The goal is the pressure that brings the lattice parameter a of Al3Pt2 (P-3m1) to 4.1123 Å, within 0.0060 Å. We calculate with MACE-MPA-0 in MACE 0.3.16. For this question, the data set offers runs at 0, 5, 10 and 15 GPa and nowhere else.

We start at 10 GPa and obtain 4.1429 Å. So far the result is too high. Because pressure usually shortens the lattice parameters, the next run uses 15 GPa and obtains 4.1094 Å. This value falls within the tolerance of the target, so the search ends here after two runs.